**Tuning the volume per atom of Zr (bcc) by varying the pressure**

Which pressure brings the volume per atom of Zr (bcc) to 22.46 Å³ within 0.02 Å³? r2SCAN runs in GPAW decide it. Choice of setting is restricted to 0, 0.5, 1 and 1.5 GPa.

First run at 1 GPa: 22.59 Å³. Value too high. Because pressure lowers the volume per atom, the search moves to 1.5 GPa. Result: 22.47 Å³. That meets the target of 22.46 Å³ within tolerance after two runs. Search complete.